This search covers 8 crystals that contain boron and targets a formation energy of -0.547 eV/atom within 0.050 eV/atom. The formation energy is calculated for each candidate in turn, with PBEsol in the unnamed plane-wave code.

The table below lists the volume per atom for every candidate, taken from earlier calculations.

| candidate | volume per atom (Å³) |
|---|---|
| ScB2N3 (Cmc2_1) | 7.9 |
| GaB2SbP2 (P3m1) | 16.4 |
| NbVBC (R3m) | 10.3 |
| Zr4BN3 (Pm-3m) | 12.3 |
| InBP2 (R3m) | 17.9 |
| ThCr2B6 (Immm) | 9.3 |
| Ga3InBBi5 (R3m) | 30.6 |
| Al2RuB6 (R-3m) | 8.4 |

In earlier results for crystals that contain boron, candidates with a larger volume per atom were mostly those with a higher formation energy. This informs which one we try next.

Our first calculation, for InBP2, yields 0.140 eV/atom. The value is above the target. The next candidate should have a smaller volume per atom. NbVBC has 10.3 Å³, and it gives -0.515 eV/atom. With this result the crystal meets the target of -0.547 eV/atom, and we stop after two runs.